Below, the share of Mg replaced by Zn is varied for MgSiO3 (C2/c) until its band gap lies within 0.040 eV of 4.150 eV. The calculations were done in Quantum ESPRESSO with PBE. The crystal structures were relaxed beforehand with a different method, PBEsol. Calculations are available only at the following settings: 0, 25, 50, 75 and 100 %.

The first run, at 100 %, gives 3.544 eV. The first run was made at an extreme setting, and the result was below the target. Only one side of the range is left to try. With 50 % the value is 4.159 eV. This meets the target within the tolerance. In total the search took two runs. Between the runs, the value should pass exactly 4.150 eV at about 50.7 %, judging by interpolation.